Calculations with r2SCAN in the unnamed plane-wave code, done for one candidate at a time, are used to find which of 9 films with (11-20) faces has a surface energy of 1.5 J/m², within 0.1 J/m². The table below lists the mean nearest-neighbour distance of each candidate, taken from earlier calculations.

```
candidate          crystal structure    film  mean nearest-neighbour distance (Å)
GaInS3(11-20)                    R3c   6.4 Å                                 2.32
Y2Sc2Si3(11-20)                P-6m2   7.1 Å                                 2.66
CsIBr2(11-20)                   R-3m   6.4 Å                                 2.97
Al4SbAsP2(11-20)                 R3m  10.1 Å                                 2.40
Mg2Hg2SeS3(11-20)                R3m  10.5 Å                                 2.46
K2PtC2(11-20)                  P-3m1  12.7 Å                                 2.05
ZnCdTe2(11-20)                  P3m1  13.3 Å                                 2.67
Al2CS(11-20)                     R3m   5.2 Å                                 1.99
Ga5As3P2(11-20)                  R3m   7.9 Å                                 2.38
```

Earlier results for films with (11-20) faces show that those with a larger mean nearest-neighbour distance mostly have a lower surface energy. This guides the choice of candidates.

1. A first calculation, for ZnCdTe2(11-20), yields a surface energy of 0.2 J/m².
2. With the value below the target, Al2CS(11-20) is tried next for its smaller mean nearest-neighbour distance of 1.99 Å. The result is 1.5 J/m².

With this crystal found, the search is complete after two runs.